A crystal with a set mean nearest-neighbour distance, sought among crystals of space group I4/mmm that contain carbon

The 9 candidates are crystals of space group I4/mmm that contain carbon, and the aim is a mean nearest-neighbour distance of 1.864 Å within 0.020 Å. Calculations use PET-MAD-S 1.6 in UPET, one candidate per run. The mean atomic mass of each candidate is already known and is listed below.

```json
[
  {"candidate": "HfTa2C3", "mean atomic mass (u)": 96.07},
  {"candidate": "Zr3CN2", "mean atomic mass (u)": 52.28},
  {"candidate": "TiTa2W2C5", "mean atomic mass (u)": 83.75},
  {"candidate": "Hf2NbMo2C5", "mean atomic mass (u)": 70.18},
  {"candidate": "Hf3CN2", "mean atomic mass (u)": 95.92},
  {"candidate": "Ta3Nb2C5", "mean atomic mass (u)": 78.87},
  {"candidate": "Ti3CN2", "mean atomic mass (u)": 30.60},
  {"candidate": "SrC2", "mean atomic mass (u)": 37.21},
  {"candidate": "YNi2B2C", "mean atomic mass (u)": 39.99}
]
```

Earlier results for crystals of space group I4/mmm that contain carbon show that those with a higher mean atomic mass mostly have a larger mean nearest-neighbour distance. This was used to guide the choice.

First candidate: HfTa2C3. Result: 2.232 Å. Too high. Next comes YNi2B2C, whose mean atomic mass is lower (39.99 u). Result: 1.859 Å. This crystal meets the target. The search was completed in two runs.